We search 11 crystals that contain sulfur for a maximum zone-centre phonon frequency without LO shift of 422.0 cm⁻¹ within 10.0 cm⁻¹. The maximum zone-centre phonon frequency without LO shift of each candidate is calculated separately with LDA in GPAW.

We list the mean nearest-neighbour distance of the candidates in the table below. The values are taken from earlier calculations.

\begin{tabular}{lr}
\hline
candidate & mean nearest-neighbour distance (Å) \\
\hline
NaAuS (P6\_3/mmc) & 2.6432 \\
BaSnS2 (R-3m) & 2.9739 \\
GaInSeS (R3m) & 2.4783 \\
LiInS2 (P3m1) & 2.3716 \\
PtS (P4\_2/mmc) & 2.2893 \\
Cd2SnS3 (P-3m1) & 2.7051 \\
AlPbS2F (P4/mmm) & 2.2955 \\
AlAgSeS (R3m) & 2.2992 \\
MoSnS4 (P-6m2) & 2.4770 \\
MoS2 (P6\_3/mmc) & 2.3773 \\
CdHgTeS (P3m1) & 2.5680 \\
\hline
\end{tabular}

The choice of candidates is guided by earlier results for crystals that contain sulfur. In these, the maximum zone-centre phonon frequency without LO shift is mostly lower when the mean nearest-neighbour distance is larger.

1. For Cd2SnS3, the first candidate, the maximum zone-centre phonon frequency without LO shift is 259.2 cm⁻¹.
2. Since the value is too low, MoS2 is taken next for its smaller mean nearest-neighbour distance of 2.3773 Å. The result is 474.6 cm⁻¹.
3. A linear estimate gives a mean nearest-neighbour distance of about 2.4573 Å. Among the remaining candidates, MoSnS4 comes closest at 2.4770 Å. It gives 427.9 cm⁻¹.

The result agrees with the target of 422.0 cm⁻¹ within the tolerance. This crystal is the one looked for.